We want the biaxial strain in the (0001) plane at which SiO2 (P3_221) has a band gap of 9.60 eV, to within 0.01 eV. The runs below use GLLB-SC in GPAW. Structural relaxation was done separately, with PBE, ahead of the calculations reported here. For this question, the choice is limited to -2, -1, 0, +1 and +2 %, since those are the only settings at which runs are possible.

Run 1 is at 0 % and yields 9.67 eV. Too high. One run is not enough to know which way to go, so the next run is at +1 %. It gives 9.64 eV. Drawing a straight line through the last two results, the target falls at about +2.3 %. The nearest setting we can use is +2 %. It gives 9.58 eV. This search finds no acceptable setting. The results for the adjacent settings +1 % and +2 % lie on either side of 9.60 eV, and both fall outside the tolerance. +2 % is closer, with 9.58 eV. By linear interpolation, the target corresponds to roughly +1.7 %.